The task is to determine the biaxial strain in the (0001) plane at which the in-plane stress of Ba2N (R-3m) reaches 1.574 GPa, within 0.200 GPa. This is addressed by calculations with r2SCAN in the unnamed plane-wave code. Calculations are available only at the following settings: -2.4, -1.2, +1.2 and +2.4 %.

The first run, at +1.2 %, gives 0.761 GPa. With the result too low, the next setting is chosen on the side indicated by physics: more stretching needs more tensile stress. The run at +2.4 % returns 1.490 GPa. The result agrees with the target of 1.574 GPa within the tolerance, so no further runs are needed.